### Finding the strain along [0001] under uniaxial stress at which WMoSe3S (P3m1) reaches a chosen band gap

Calculations with LDA in GPAW are used to find out which strain along [0001] under uniaxial stress brings the band gap of WMoSe3S (P3m1) to 0.85 eV, to within 0.01 eV. A separate method, rev-vdW-DF2, was used to relax the crystal structures before these calculations were made. No settings other than -3, -1.5, 0, +1.5 and +3 % can be used in the calculations.

The first run, at 0 %, gives 0.75 eV.

The result lies below the target, but with only one run it is not clear which way to move. A second run at -1.5 % gives 0.68 eV.

A straight line through the last two runs reaches the target at about +2.1 %. The nearest setting available is +1.5 %, which gives 0.82 eV.

The last step went the right way but not far enough, so the next run goes further, to +3 %. This gives 0.89 eV.

The search ends without a match. The results for +1.5 % and +3 % bracket the target of 0.85 eV, but both are outside the tolerance, and there is no setting between them. The nearest result is 0.82 eV, from +1.5 %. Drawing a straight line between the two results gives an estimate of about +2.1 % for the target.